Determination of the strain along [100] under uniaxial stress at which VW2Si6 (Immm) attains a specified volume per atom

A value of the strain along [100] under uniaxial stress is sought for which VW2Si6 (Immm) has a volume per atom of 13.29 Å³, within 0.01 Å³. The volume per atom is calculated with MACE-MPA-0 using MACE. Runs are limited to the following settings: -0.8, 0, +0.8 and +1.6 %.

Starting at 0 %, the calculation yields 13.34 Å³. Because stretching a crystal usually gives it more volume, a value that is too high indicates on which side the search should continue. Accordingly, -0.8 % is tried next, and 13.30 Å³ is obtained. With this result inside the tolerance, the search is complete after two runs.